# Adjusting strain along [11-20] under uniaxial stress to reach a target volume per atom for Ba2SrTi3O9 (P-3m1)

Calculations with MACE-MPA-0 in MACE are used to find the strain along [11-20] under uniaxial stress that gives Ba2SrTi3O9 (P-3m1) a volume per atom of 12.72 Å³, with a tolerance of 0.01 Å³. Runs are available at -3, -2, -1 and 0 % and at no intermediate or further settings.

A first run at 0 % results in 12.83 Å³.

It is known that stretching a crystal usually gives it more volume. With the current value too high, this points to -1 % as the next setting. The run gave 12.76 Å³.

Drawing a straight line through the last two points puts the target near -1.6 %. The run at -2 %, the nearest available setting, gives 12.70 Å³.

The results for the neighbouring settings -2 % and -1 % enclose 12.72 Å³, but both miss it by more than the tolerance. The search therefore finds no suitable setting. The closest value is 12.70 Å³ for -2 %, and a straight line between the two results gives about -1.7 %.

All runs described above are summarised in the following table in chronological order.

```json
[
  {"strain (%)": 0, "volume per atom (Å³)": 12.83},
  {"strain (%)": -1, "volume per atom (Å³)": 12.76},
  {"strain (%)": -2, "volume per atom (Å³)": 12.70}
]
```